Biaxial strain in the (111) plane as a handle on the volume per atom of Cr4AlCuS8 (F-43m)

Here's the question: at which biaxial strain in the (111) plane does the volume per atom of Cr4AlCuS8 (F-43m) reach 18.0 Å³, to within 0.1 Å³? We answer it with PET-OMat-S calculations in UPET 0.3.1. Before guessing, remember that the setting can only be -2, -1, 0, +1 and +2 %, because those are the runs we are able to do.

At +1 %, the first calculation comes out at 17.8 Å³. We are too low at this point. The physics helps here: stretching a crystal usually gives it more volume. So we move to +2 %, and that gives 18.1 Å³. So we are within the tolerance of the target and can stop here. Between the runs, an interpolation puts exactly 18.0 Å³ at about +1.67 %.